Which of 12 crystals that contain rubidium has a minimum direct gap of 2.30 eV, to within 0.20 eV? We calculate the minimum direct gap with G0W0@PBE in ABINIT, one candidate at a time. Before these calculations, the structures were relaxed with a different method, PBE. The following table gives the mean atomic mass of all candidates, known before the search begins.

```json
[
  {"candidate": "Rb2S (antifluorite)", "mean atomic mass (u)": 68},
  {"candidate": "RbF (P6_3/mmc)", "mean atomic mass (u)": 52},
  {"candidate": "RbF (CsCl type)", "mean atomic mass (u)": 52},
  {"candidate": "CsRbICl (P4mm)", "mean atomic mass (u)": 95},
  {"candidate": "RbPbIBr2 (P4/mmm)", "mean atomic mass (u)": 116},
  {"candidate": "Rb2BrCl (P4/mmm)", "mean atomic mass (u)": 72},
  {"candidate": "RbI (rock salt)", "mean atomic mass (u)": 106},
  {"candidate": "RbBa2PCl2 (P-6m2)", "mean atomic mass (u)": 77},
  {"candidate": "RbI (CsCl type)", "mean atomic mass (u)": 106},
  {"candidate": "RbF (zinc blende)", "mean atomic mass (u)": 52},
  {"candidate": "RbCuTe (P4/nmm)", "mean atomic mass (u)": 92},
  {"candidate": "Rb2IBr (P4/mmm)", "mean atomic mass (u)": 94}
]
```

A useful guide comes from earlier results for crystals that contain rubidium. Those with a higher mean atomic mass mostly have a smaller minimum direct gap, so we pick candidates with this in mind.

The first candidate is RbF (P6_3/mmc), and its minimum direct gap comes out as 8.23 eV.

This is too high, so we turn to a crystal with a higher mean atomic mass: RbI (rock salt), whose mean atomic mass is 106 u. It gives 5.84 eV.

Too high, then, and so the next candidate should have a higher mean atomic mass. We take RbPbIBr2 (116 u) and find 2.32 eV.

The search is finished, since this crystal comes close enough to 2.30 eV. It took three runs.